Identification of a crystal with a given electron affinity among films that contain selenium

Calculations with PBE in SIESTA are used to find, among 11 films that contain selenium, one with an electron affinity of 3.73 eV within 0.04 eV. Each calculation treats a single candidate. Values of the band gap are available for every candidate from prior calculations. They are given in the table.

\begin{tabular}{lrrr}
\hline
candidate & crystal structure & film & band gap (eV) \\
\hline
BiSb3Te4Se2(010) & Cm & 6.3 Å & 0.17 \\
In2Se3(0001) & R-3c & 9.4 Å & 1.13 \\
Hg5Te2Se2S(11-20) & R3m & 6.8 Å & 1.10 \\
ZnCd2Se2S(010) & Cm & 8.4 Å & 1.80 \\
Mg2Sn2TeSeC2(11-20) & – & 8 Å, Se at the surface & 0.16 \\
Zn4Se3S(10-10) & – & 14 Å, S at the surface & 1.81 \\
AlInSe3(10-10) & R32 & 7.8 Å & 1.01 \\
ZnCdSeS(11-20) & P3m1 & 6.1 Å & 2.23 \\
Bi2Sb2Te3Se3(010) & Cm & 4.2 Å & 1.52 \\
Sn5Se3S2(11-20) & R-3m & 6.3 Å & 0.44 \\
Cd5Se2S3(11-20) & R3m & 4.3 Å & 2.27 \\
\hline
\end{tabular}

For films that contain selenium, previous calculations indicate that the electron affinity is mostly smaller where the band gap is larger. The candidates are selected on this basis.

For ZnCd2Se2S(010), the first candidate, the calculation gives 4.10 eV.

Since the value is too high, the search moves to a larger band gap and takes Cd5Se2S3(11-20) (2.27 eV), which yields 3.55 eV.

A straight line through the last two results places the target at a band gap of about 2.12 eV. Of the remaining candidates, ZnCdSeS(11-20) comes nearest (2.23 eV), and it gives 3.73 eV.

Since this crystal matches the target of 3.73 eV, the search concludes with it.